We search 9 crystals of space group I-42m for a band gap of 1.051 eV, allowing 0.040 eV. The band gap of each candidate is computed separately with PBE+D3 in CP2K.

The following table gives the known mean atomic mass for all candidates.

```
candidate   mean atomic mass (u)
Cu2HgSiTe4                108.27
Li2HgSiTe4                 94.12
Ag2HgSiTe4                119.35
CdCu2SnS4                  60.81
GaAl3As4                   56.29
BaSn2PbO6                  67.79
Au2HgSiTe4                141.63
SrSn2PbO6                  62.82
Zn2InAgSe4                 83.67
```

The choice is guided by earlier results for crystals of space group I-42m: where the mean atomic mass is higher, the band gap is mostly smaller.

Starting with GaAl3As4, we obtain 1.438 eV. Too high. The next choice is Zn2InAgSe4, whose mean atomic mass of 83.67 u is higher, and its result is 0.468 eV. The straight line through the last two results reaches the target at a mean atomic mass of about 67.21 u. Next is BaSn2PbO6, whose mean atomic mass of 67.79 u is nearest, and the result is 0.940 eV. Linear estimate from the last two results: a mean atomic mass of about 64.06 u. The nearest remaining candidate, SrSn2PbO6 at 62.82 u, gives 1.064 eV. The result is close enough to 1.051 eV, and this crystal completes the search.